The question is which biaxial strain in the (0001) plane gives Sb2TeSe (P3m1) a mean nearest-neighbour distance of 2.9542 Å, within 0.0010 Å. It is answered by calculations with PBE+D3(BJ), carried out in VASP. Calculations are available only at the following settings: -1, 0, +1 and +2 %.

A first calculation at 0 % gives 2.9360 Å. Because stretching a crystal usually moves its atoms apart, a value that is too low points the search towards +2 %, where the result is 2.9544 Å. That is close enough to 2.9542 Å, and no further runs are made. In total two runs were needed.